Biaxial strain in the (100) plane needed for a chosen in-plane stress in ZrPtSe4 (P2/c)

Target: an in-plane stress of -1.103 GPa for ZrPtSe4 (P2/c), within 0.100 GPa. I vary the biaxial strain in the (100) plane and calculate with PBE+D3(BJ), using the unnamed plane-wave code. The available settings are -1, -0.5, +0.5 and +1 %, and nothing in between.

First run, at -0.5 %: -0.541 GPa. Current result: too high. Because more stretching needs more tensile stress, the next setting is -1 %. It gives -1.099 GPa. That meets the target of -1.103 GPa, and I end the search.